# A target effective electron mass among crystals of three elements

Using CP2K with PBE+D4, the workflow calculates the effective electron mass of 8 crystals of three elements one by one until it finds a value of 0.10 mₑ, within 0.02 mₑ.

The following table gives the band gap of the candidates, taken from calculations made earlier.

| candidate | band gap (eV) |
|---|---|
| K5Sr2Sb3 (I4/mmm) | 0.5 |
| Cs3RbH4 (Pm-3m) | 1.8 |
| MgCdS2 (R-3m) | 1.4 |
| Rb3NaBr4 (Pm-3m) | 3.7 |
| Cd5Se2S3 (R3m) | 0.6 |
| MgHgS2 (P-4m2) | 1.1 |
| KAgO (I4/mmm) | 1.5 |
| In5AsP4 (I-4m2) | 0.3 |

In earlier results for crystals of three elements, crystals whose band gap is larger mostly have an effective electron mass that is larger, which serves as a guide for the selection.

The search starts with In5AsP4, and the calculation gives 0.03 mₑ. The result falls short of the target, so the search moves to Cd5Se2S3, whose band gap of 0.6 eV is larger. It gives 0.09 mₑ. This crystal is therefore the one the search was looking for, and the search ends after two runs.